# Finding a crystal with a given substitution energy among germanium-doped crystals

Among 13 germanium-doped crystals, we look for a substitution energy of −1.877 eV with a tolerance of 0.100 eV. The substitution energy of each candidate is calculated with PBEsol in VASP 6.6.1, one at a time.

The following table gives the distance to the site's neighbours of the candidates, taken from earlier calculations.

| candidate | crystal structure | defect | mean distance to neighbours (Å) |
|---|---|---|---|
| Al6Sb5As | Pm | Ge-doped, cell of 24 atoms | 2.4688 |
| RuSi | P2_13 | Ge-doped, cell of 32 atoms | 2.7270 |
| TaNbAl6 | Cmmm | Ge-doped, cell of 32 atoms | 2.8225 |
| Ga4AsP3 | R3m | Ge-doped, cell of 32 atoms | 2.4049 |
| BaSrSi4 | P2/m | Ge-doped, cell of 24 atoms | 2.4750 |
| Ga2InAs3 | Imm2 | Ge-doped, cell of 30 atoms | 2.4690 |
| LiBi | P4/mmm | Ge-doped, cell of 32 atoms | 3.0875 |
| Ba3SrSi8 | C2/m | Ge-doped, cell of 36 atoms | 2.4778 |
| CaAl2 | cubic Laves | Ge-doped, cell of 24 atoms | 2.8355 |
| AlGaPN | Pm | Ge-doped, cell of 32 atoms | 2.4000 |
| SnP | rock salt | Ge-doped, cell of 32 atoms | 2.7939 |
| Al2AsP | P-4m2 | Ge-doped, cell of 32 atoms | 2.4470 |
| Ta6SnPb | Pm-3 | Ge-doped, cell of 32 atoms | 2.8552 |

Earlier results for germanium-doped crystals show that those with a larger distance to the site's neighbours mostly have a lower substitution energy. This rule guides the choice of the next candidate.

The first calculation is for Ge-doped Ba3SrSi8 and gives −0.121 eV.

Too high. Following the rule of thumb, we pick Ge-doped Ta6SnPb, with a larger distance to the site's neighbours of 2.8552 Å. The result is −1.813 eV.

This crystal meets the target of −1.877 eV within the tolerance. The search ends here, after two runs.